**A screen of crystals that contain bismuth for a chosen Fermi velocity**

Among 8 crystals that contain bismuth, we look for a Fermi velocity of 6.756 ×10⁵ m/s, allowing a tolerance of 0.200 ×10⁵ m/s. The Fermi velocity is computed with revPBE in SIESTA, one candidate at a time. The mean atomic mass of each candidate is already known and is listed below.

| candidate | mean atomic mass (u) |
|---|---|
| AuBiTeSe (R3m) | 153 |
| LiBi (P4/mmm) | 108 |
| GaTlBi2 (P4/mmm) | 173 |
| Ni2AuBi (Heusler) | 131 |
| Zn2PbBi (Pm) | 137 |
| MgGeBiP (R3m) | 84 |
| LaBi (CsCl type) | 174 |
| LaBi (NiAs type) | 174 |

Among crystals that contain bismuth, a higher mean atomic mass has mostly gone together with a lower Fermi velocity in earlier results, and the choice of candidates is guided by this.

The search begins with MgGeBiP. Its Fermi velocity is 7.145 ×10⁵ m/s.

With the result above the target, we continue with LiBi, whose mean atomic mass is higher at 108 u. It gives 12.375 ×10⁵ m/s.

Contrary to the rule of thumb, LiBi takes the result further from the target. The mean atomic mass evidently does not decide alone, and we continue. Since the result is too high, the next candidate should have a higher mean atomic mass. We choose GaTlBi2, with 173 u, and obtain 6.881 ×10⁵ m/s.

The search thus ends with this crystal, which meets the target within the tolerance.